For LiI (rock salt), the pressure is varied until the change in volume per atom equals -12.884 % within 0.400 %. All runs use r2SCAN in GPAW. The available settings are limited to 1, 2, 3 and 4 GPa.

At 1 GPa, the first result is -4.181 %.
An extreme setting was used first and produced a result above the target. Only one side of the range is left to search. 3 GPa gave -10.422 %.
A straight line through the two latest results meets the target at about 3.8 GPa. The setting 4 GPa is taken as nearest and gives -12.877 %.
The target is reached within the tolerance, and the search is stopped.